### Picking a crystal from crystals of three elements by its volume per atom

Which of 12 crystals of three elements has a volume per atom of 11.2 Å³, within 0.7 Å³? We calculate the volume per atom one candidate at a time with LAK in VASP. Below, each candidate appears with its mean atomic mass, which is already known.

\begin{tabular}{lr}
\hline
candidate & mean atomic mass (u) \\
\hline
Ta2CN (P-62m) & 96.98 \\
YGaN2 (P-4m2) & 46.66 \\
TaW2Mo (F-43m) & 161.15 \\
SnSiO4 (Cmmm) & 35.13 \\
TiGa3N4 (Pm-3m) & 39.13 \\
ScAsO4 (Cmmm) & 30.65 \\
Zn3FeC4 (Immm) & 37.50 \\
CdSnP2 (I-42d) & 73.27 \\
Ag3SbO4 (P-43n) & 63.67 \\
Y2ScN3 (Immm) & 44.13 \\
In5AsP4 (I-4m2) & 77.29 \\
CaAl2Ge2 (P-3m1) & 47.86 \\
\hline
\end{tabular}

Earlier results for crystals of three elements point to a trend. A higher mean atomic mass mostly comes with a larger volume per atom, so we pick candidates accordingly.

1. First up is Y2ScN3, which gives 14.0 Å³.
2. That result is too high, so a crystal with a lower mean atomic mass comes next: ScAsO4, whose mean atomic mass is 30.65 u. It gives 10.8 Å³.

The value is within the tolerance, so the search ends with this crystal after two runs.